Among 14 crystals of two elements, we looked for a crystal with a transverse speed of sound of 5.67 km/s, within 0.20 km/s. Each candidate was calculated separately with PBEsol in GPAW 26.7.0. Earlier calculations had given the mean nearest-neighbour distance for every candidate. The values were as follows.

```
candidate	structure	mean nearest-neighbour distance (Å)
NbB2	P6/mmm	1.999
MnRh	CsCl type	2.595
Mo4C3	Cmmm	2.130
YB2	P6/mmm	2.155
Ge3N4	Fd-3m	1.930
HfOs	CsCl type	2.792
MnTe	I-4m2	2.654
TaMo2	I4/mmm	2.729
Si7Ge	P-4m2	2.363
Zn3W	Cu3Au type	2.690
NbAs2	I4/mmm	2.751
InTe	I4/mcm	2.991
KC	Immm	2.111
MnZn3	Cu3Au type	2.637
```

Earlier results for crystals of two elements showed that those with a larger mean nearest-neighbour distance mostly had a lower transverse speed of sound, and this guided the choice of candidates. First, Zn3W was calculated, giving a transverse speed of sound of 2.78 km/s. The result was below the target, and we moved to a smaller mean nearest-neighbour distance with NbB2 (1.999 Å), which gave 5.60 km/s. That result matched 5.67 km/s within the tolerance, so the search stopped after two runs.